### AlNiCu (Imma): determination of the pressure that yields a specified mean nearest-neighbour distance

Calculations with LDA in CP2K were used to establish at which pressure the mean nearest-neighbour distance of AlNiCu (Imma) comes to 2.439 Å, with a tolerance of 0.001 Å. No settings other than 0, 1.5, 3, 4.5 and 6 GPa are accessible in the calculations.

An initial calculation at 3 GPa resulted in 2.425 Å. Because pressure usually brings the atoms closer together, a result that is too low indicates on which side the next setting lies. 1.5 GPa was therefore run, giving 2.432 Å.

Joining the last two results by a straight line puts the target at roughly 0.0 GPa. At 0 GPa, the nearest available setting, the result was 2.438 Å. With this result inside the tolerance, the search was concluded after three runs.